The question here is which of 14 crystals that contain cadmium has a maximum zone-centre phonon frequency without LO shift of 518.55 cm⁻¹, within 10.00 cm⁻¹. The maximum zone-centre phonon frequency without LO shift is calculated with PET-OMat-S in UPET, one candidate at a time.

We already know the mean atomic mass of all the candidates. They are listed here:

| candidate | mean atomic mass (u) |
|---|---|
| CaCdSn2 (P4/mmm) | 97.5 |
| MgCd3 (P6_3/mmc) | 90.4 |
| Tl2CdCl4 (I4/mmm) | 94.7 |
| CsCdI2Cl (Pmmm) | 106.9 |
| Sr2Cd5Pt5 (P-6m2) | 142.7 |
| MnZn2CdO4 (P3m1) | 45.3 |
| CdFe2Co4Si (R-3m) | 61.0 |
| Mn2CdNi (P4/mmm) | 70.2 |
| Cd5SnSe4S2 (P3m1) | 88.4 |
| V2CdC2 (P4mm) | 47.7 |
| ZnCdO2 (R3m) | 52.4 |
| BaCdSeO (Cmcm) | 86.2 |
| Cd3Hg3Te5Se (P3m1) | 138.0 |
| MgCd5Te3Se3 (P3m1) | 100.5 |

For crystals that contain cadmium, earlier results suggest that the mean atomic mass and the maximum zone-centre phonon frequency without LO shift mostly move in opposite directions: a higher mean atomic mass tends to mean a lower maximum zone-centre phonon frequency without LO shift. I chose the candidates with this in mind.

I started with CaCdSn2, which gave 185.95 cm⁻¹.

The value is too low, so the next choice was MnZn2CdO4, whose mean atomic mass is lower at 45.3 u. It came out at 534.72 cm⁻¹.

The linear estimate from the last two results is a mean atomic mass of about 47.7 u. The remaining candidate nearest to that is V2CdC2, at 47.7 u, and it gave 654.51 cm⁻¹.

The result for V2CdC2 did not follow the rule of thumb and moved away from the target. The mean atomic mass is clearly not the only thing that matters, so I kept going. Since the result is above the target, I moved to a higher mean atomic mass and took Mn2CdNi (70.2 u), which gave 213.21 cm⁻¹.

Drawing a straight line through the last two results, the target should lie near a mean atomic mass of 54.6 u. The closest remaining candidate is ZnCdO2 (52.4 u), which gave 514.77 cm⁻¹.

That matches the target of 518.55 cm⁻¹ within the tolerance, so this is the crystal I was looking for. It took five runs to find it.